**Dependence of the maximum atomic spin moment of Zr2VRu3Si3 (Amm2) on biaxial strain in the (001) plane**

Sought: the biaxial strain in the (001) plane that gives Zr2VRu3Si3 (Amm2) a maximum atomic spin moment of 0.957 μB ± 0.009 μB. Method: PBEsol. Program: Quantum ESPRESSO 7.5. Calculations are available only at -1, 0, +1 and +2 %.

The search begins at 0 % with a result of 0.927 μB. Below target, direction unknown. A second run at -1 % gives 0.858 μB.

Wrong direction. Reversing to +1 % yields 0.974 μB. The search ends without a match. Settings 0 % and +1 % are neighbours and their results enclose 0.957 μB, yet both fall outside the tolerance. Closest: +1 %, 0.974 μB. Interpolated setting for the target: about +0.6 %.

Runs are tabulated below in the sequence in which they were performed.

<table>
<tr><th>strain (%)</th><th>max. spin moment of an atom (μB)</th></tr>
<tr><td>0</td><td>0.927</td></tr>
<tr><td>-1</td><td>0.858</td></tr>
<tr><td>1</td><td>0.974</td></tr>
</table>